### Finding the strain along [11-20] under uniaxial stress that gives CoAg (WC type) the wanted mean nearest-neighbour distance

The question is at which strain along [11-20] under uniaxial stress the mean nearest-neighbour distance of CoAg (WC type) reaches 2.7036 Å, within 0.0050 Å. I answered it with MACE-MPA-0 calculations in MACE 0.3.16. Only -3, -2, -1 and 0 % are available as settings for the runs, so intermediate values can't be checked directly.

Starting at 0 %, the result is 2.7197 Å. The current value is too high, and stretching a crystal usually moves its atoms apart. That makes −2 % the sensible next step. It gave 2.6653 Å.

Drawing a straight line through the last two results puts the target at roughly −0.6 %. The closest available setting, −1 %, gives 2.6925 Å. No setting hits the target here. −1 % and 0 % are neighbours, and 2.7036 Å lies between their results, but neither lands within the tolerance. The closest is −1 %, with 2.6925 Å. A straight line between the two results reaches 2.7036 Å at about −0.6 %.